Among 15 crystals that contain lithium, the one with a minimum direct gap of 6.76 eV is to be found, to within 0.20 eV. The candidates are calculated one at a time in VASP with PBE. The table below gives the formation energy for each candidate, as obtained in earlier calculations.

| candidate | formation energy (eV/atom) |
|---|---|
| CsLiS2 (P3m1) | -0.72 |
| SrLi3InTe4 (P-43m) | -0.76 |
| KLiSO4 (P6_3) | -1.93 |
| Cs2Li2SiO4 (P-1) | -2.19 |
| BaLi2SnSe4 (I-42m) | -1.18 |
| CsLiTa2O6 (Pmm2) | -2.61 |
| Li4AlGa3O8 (P-3m1) | -1.97 |
| NaLiNb2O4 (P-3m1) | -2.34 |
| Li2VSbO6 (P4/m) | -1.82 |
| Li2AgAuPd2O4 (Pmm2) | -0.68 |
| LiNO2 (Imm2) | -0.91 |
| CaLiF3 (Cmcm) | -3.35 |
| LiHf2BiO6 (C2/m) | -2.59 |
| LiCoO2 (R-3m) | -1.51 |
| Na2LiSbI6 (P4/m) | -0.88 |

For crystals that contain lithium, the formation energy and the minimum direct gap have mostly moved in opposite directions in earlier results: a higher formation energy went with a smaller minimum direct gap. The next candidate is chosen on this basis.

1. The search is started with LiHf2BiO6. Its minimum direct gap comes out as 3.25 eV.
2. The value is too low. The next candidate is therefore CaLiF3, whose formation energy of -3.35 eV/atom is lower, and 6.65 eV is found for it.

The crystal that was sought has thus been found.